Calculations with PBEsol in Quantum ESPRESSO 7.5 are used to find which of 11 crystals of two elements has a maximum zone-centre phonon frequency without LO shift of 293.2 cm⁻¹ to within 20.0 cm⁻¹, treating one candidate at a time. The following table lists the candidates with their previously known mean atomic mass.

| candidate | structure | mean atomic mass (u) |
|---|---|---|
| BaS3 | P-42_1m | 58 |
| IrRu | P4/mmm | 147 |
| AlB2 | P6/mmm | 16 |
| MoSi2 | I4/mmm | 51 |
| LiAl | Fd-3m | 17 |
| AlPd | P2_13 | 67 |
| BaCl2 | P-62m | 69 |
| NiPd | P-3m1 | 83 |
| ScN | zinc blende | 29 |
| Ni2Pt | P-3m1 | 104 |
| HfO2 | Pbcn | 70 |

In earlier results for crystals of two elements, the mean atomic masses and maximum zone-centre phonon frequencies without LO shift mostly move in opposite directions: a higher mean atomic mass goes with a lower maximum zone-centre phonon frequency without LO shift. The search draws on this.

The first candidate is IrRu, with a calculated maximum zone-centre phonon frequency without LO shift of 178.2 cm⁻¹.

Because the result lies below the target, the choice falls on a crystal with a lower mean atomic mass, namely Ni2Pt (104 u). The calculated value is 279.3 cm⁻¹.

With this result inside the tolerance, the search identifies this crystal as the one sought.